**Which of the crystals of space group P4/mmm has the wanted effective electron mass**

I searched 10 crystals of space group P4/mmm for an effective electron mass of 0.55 mₑ, allowing 0.01 mₑ either way, calculating one candidate at a time with PBE in the unnamed code. From earlier calculations I already have the band gap of every candidate. They are listed here:

| candidate | band gap (eV) |
|---|---|
| Ba2SrHf3O9 | 3.655 |
| HfTi2Pb3O9 | 1.671 |
| LuYSc2O6 | 2.516 |
| NaCa2Nb3O10 | 1.656 |
| TaInGe2O6 | 0.767 |
| Sr3Ti2SnO9 | 1.865 |
| Sr2ZrSnO6 | 2.408 |
| BaSrHf2O6 | 3.690 |
| Ba2ScNbO6 | 0.610 |
| K2TaSbO6 | 0.389 |

For crystals of space group P4/mmm, the earlier data suggest a pattern: the band gap and the effective electron mass mostly rise together. So when I needed a larger effective electron mass, I looked at candidates with a larger band gap.

The search began with NaCa2Nb3O10, which gave an effective electron mass of 0.47 mₑ. Since the result was too low, the next candidate needed a larger band gap. I chose LuYSc2O6, with 2.516 eV, and got 0.55 mₑ. The value is close enough to 0.55 mₑ, so this crystal is the one I wanted, found after two runs.